### Target volume per atom of KBaZrNbO6 (F-43m) and the corresponding biaxial strain in the (001) plane

A volume per atom of 14.8 Å³, within 0.1 Å³, was sought for KBaZrNbO6 (F-43m) by varying the biaxial strain in the (001) plane. All runs were performed with SevenNet-0 in SevenNet 0.13.0. Calculations can be performed only at the following settings: -0.8, 0, +0.8 and +1.6 %.

Initially, a value of 14.4 Å³ was obtained at 0 %. Because stretching a crystal usually gives it more volume, a value that is too low indicates on which side the next setting should lie. Accordingly, +0.8 % was tried, with a result of 14.6 Å³. By a linear estimate, the target is reached at about +1.60 %. The run at the nearest setting, +1.6 %, yielded 14.8 Å³. This result is within the tolerance, so the search was concluded.